## Selecting from crystals of four elements by mean nearest-neighbour distance

This section searches 14 crystals of four elements for one with a mean nearest-neighbour distance of 2.90 Å, within 0.04 Å, calculating one candidate at a time with LDA in GPAW 26.7.0.

The mean atomic mass, already known, is listed for each candidate below.

| candidate | structure | mean atomic mass (u) |
|---|---|---|
| ZrNbSiGe | Pmm2 | 71.21 |
| Ga2Sb2As3P | Pm | 79.84 |
| Ti4ZnSnN2 | P-6m2 | 50.45 |
| LiGeBO4 | I-4 | 22.05 |
| MgCdSn2P4 | I-4 | 62.25 |
| Al3NiCuRu | P3m1 | 50.71 |
| Cs2Ge2Br3Cl3 | Cm | 75.71 |
| GaInAsP | P3m1 | 72.61 |
| Ba2HfTiO6 | Fm-3m | 59.70 |
| ScBiTeSe2 | R3m | 107.90 |
| Ti2GeSnC2 | P3m1 | 51.85 |
| Bi3SbTe4S2 | Cm | 132.32 |
| Al2GaInN4 | P3m1 | 36.82 |
| Cs2AgSbCl6 | Fm-3m | 70.81 |

Since earlier results for crystals of four elements show a larger mean nearest-neighbour distance mostly where the mean atomic mass is higher, the candidates are chosen with this in mind.

For Al3NiCuRu, the first candidate, the result is 2.49 Å.

This is too low, so a crystal with a higher mean atomic mass comes next: Cs2Ge2Br3Cl3, whose mean atomic mass is 75.71 u. It gives 2.76 Å.

Next is Ga2Sb2As3P, with a mean atomic mass of 79.84 u, closest among the remaining candidates to the estimate of 88.67 u from a straight line through the last two results. It gives 2.44 Å.

For Ga2Sb2As3P, the value moved the wrong way despite the mean atomic mass, which shows that the mean atomic mass does not decide everything. The search continues from here. Since the result is too low, the next candidate has a higher mean atomic mass. ScBiTeSe2, with 107.90 u, gives 2.76 Å.

Linear estimate from the last two results: a mean atomic mass of about 120.18 u. Nearest among those left is Bi3SbTe4S2 with 132.32 u. Its result is 2.88 Å.

Since the result falls within the tolerance of the target, this crystal is the answer and the search ends.